Search of crystals with the rock-salt structure for a crystal of given Young's modulus

The aim is to find, among 9 crystals with the rock-salt structure, a crystal with a Young's modulus of 74.91 GPa, to within 6.00 GPa. Each candidate is calculated in turn with PET-MAD-S 1.6 in UPET 0.3.1. For each candidate, the volume per atom is already known from earlier calculations:

```
candidate,volume per atom (Å³)
InTe,30.31
LaO,17.07
CaO,13.81
ScC,12.84
GaS,17.56
LuS,19.39
TiN,9.54
GaTe,25.17
PbSe,29.60
```

Within crystals with the rock-salt structure, earlier results link a larger volume per atom to a lower Young's modulus in most cases. I let this steer the search. The search begins with LaO, with a Young's modulus of 159.01 GPa. Above the target, so the next candidate should have a larger volume per atom. GaTe, at 25.17 Å³, gives 74.24 GPa. That puts it within the tolerance of the target, so this is the crystal sought, found after two runs.